For VGe2Sb (R3m), we look for the biaxial strain in the (0001) plane at which the strain normal to the plane comes to -1.14 %, within 0.20 %. Each run is a calculation with PET-OMAD-S in UPET. Calculations are available only at the following settings: -1.6, -0.8, +0.8 and +1.6 %.

A first run at -1.6 % yields 2.36 %.

The value so far is too high. Since a crystal that is stretched in a plane usually gets thinner across it, the next setting should lie on the side this indicates, so we try -0.8 %. It gives 1.07 %.

If we draw a straight line through the last two results, it meets the target near +0.57 %. We run at +0.8 %, the closest setting available, and obtain -1.08 %.

That is close enough to -1.14 %, and the search stops after three runs.